The goal is the thickness of a film with (001) faces that brings the density of states near the Fermi level of V2Cl (C222) to 1.37 states/eV per atom, with a tolerance of 0.04 states/eV per atom. The runs use PBE in GPAW. The search is limited to the settings 5.7, 11.5, 17.2 and 23 Å.

Starting at 5.7 Å, the calculation gives 2.43 states/eV per atom. Because the first run already sits at an extreme setting and its value is too high, the search can only move in one direction. The next run takes 17.2 Å and yields 1.46 states/eV per atom. We keep the direction and extend the step to 23 Å. The result is 1.36 states/eV per atom. The result matches the target of 1.37 states/eV per atom within the tolerance, and the search stops after three runs.